At which biaxial strain in its plane does the ionisation energy of ZrHfSe4 (single layer) reach 5.64 eV, within 0.01 eV? I ran PBEsol calculations in GPAW 26.7.0 to find out. The runs are limited to the following settings: 0, +0.8, +1.6 and +2.4 %.

At 0 % the result is 5.49 eV.

The value from the first run is too low, and that run used the end setting of the range. So the only settings worth trying are on the opposite side. With +1.6 % the result is 5.65 eV. Close enough to the target of 5.64 eV. Done after two runs.